Which of 9 crystals of space group I-4 comes to a minimum direct gap of 2.47 eV, give or take 0.08 eV? To find out, PBE calculations in FLEUR MaX-R8.1 are run for one candidate at a time. The geometries are taken from an earlier relaxation carried out with PBEsol.

What is known beforehand is the mean atomic mass of each candidate, as given below.

```
candidate  mean atomic mass (u)
CaAl2Se4                   58.6
ZnIn2Se4                   87.3
In2CdTe4                  121.8
Si4GeC5                    24.5
Ga5Sb4P                    86.7
Si4SnC5                    29.1
YNbSi2O8                   30.5
HgAl2Se4                   81.5
Al4SbAs2P                  51.3
```

Among crystals of space group I-4, a higher mean atomic mass has generally gone together with a smaller minimum direct gap in earlier results, which helps to decide which candidate to try. Starting with ZnIn2Se4, the calculation gives 1.03 eV. That is too low, so a crystal with a lower mean atomic mass is chosen next: YNbSi2O8, whose mean atomic mass is 30.5 u. It gives 2.85 eV. A linear estimate through the previous two points places the target at a mean atomic mass near 42.4 u. Of the untried candidates, Al4SbAs2P with 51.3 u lies closest and comes out at 1.10 eV. After three runs, the closest result remains that of YNbSi2O8, at 2.85 eV. The search rule and the values obtained so far indicate that the wanted crystal has a mean atomic mass between 30.5 u and 51.3 u, and as no untried candidate lies in that range, the search ends without a match.